We looked among 11 crystals of space group P-3m1 for one whose elastic constant C11 came to 123 GPa, within 2 GPa, calculating one candidate after another with LDA in CP2K.

For each candidate, the volume per atom was known from previous calculations. These values are collected in the following table.

```
candidate  volume per atom (Å³)
Ga2SeS                    22.20
TiSnSe4                   22.53
Sc2Ge2Te5                 27.12
Y2Se3                     25.01
Sc2InN3                   11.38
In2S3                     21.72
GaInSe2                   26.02
Al2SeS                    22.36
ZrTiSe4                   21.85
In2SeS                    26.75
Sn6SeS5                   23.47
```

The choice of candidates drew on a pattern seen earlier in crystals of space group P-3m1: where the volume per atom was larger, the elastic constant C11 was mostly lower.

First came GaInSe2, and its elastic constant C11 turned out to be 83 GPa. Too low, and the search moved to a smaller volume per atom, choosing Y2Se3 (25.01 Å³), which gave 85 GPa. That was too low, so the next candidate had a smaller volume per atom: Sn6SeS5, with 23.47 Å³. It gave 111 GPa. The last two points, on a straight line, placed the target at a volume per atom of about 22.76 Å³. Among those left, TiSnSe4 with 22.53 Å³ came closest. Its result was 124 GPa. That was close enough to 123 GPa, so this crystal was the one the search had been looking for. It took four runs.